We want to find the share of Se replaced by Te at which the mean nearest-neighbour distance of Sb4Se3S3 (P2_1/m) comes to 2.626 Å, to within 0.002 Å, and use r2SCAN+D3(BJ) calculations in VASP 6.6.1 for this purpose. It is worth keeping in mind that the runs are limited to a fixed set of settings, namely 0, 16.7, 66.7, 83.3 and 100 %.

The search begins at 16.7 %, where the value is 2.586 Å.

That is too low, and a single run does not show which way to move, so a second run follows at 0 %. It gives 2.564 Å.

A straight line through the last two runs reaches the target at about 47 %. The nearest setting available is 66.7 %, which gives 2.620 Å.

That step was not large enough, although the direction was correct. At 83.3 %, further along, the result is 2.630 Å.

No setting meets the tolerance. The target of 2.626 Å falls between the results for the neighbouring settings 66.7 % and 83.3 %, and there is no setting between these two to try. Of the two, 83.3 % comes closer, giving 2.630 Å. Interpolating linearly, we would expect the target near 77 %.

The following table summarises the runs made, keeping the order in which they were done.

```
share replaced (%)	mean nearest-neighbour distance (Å)
16.7	2.586
0	2.564
66.7	2.620
83.3	2.630
```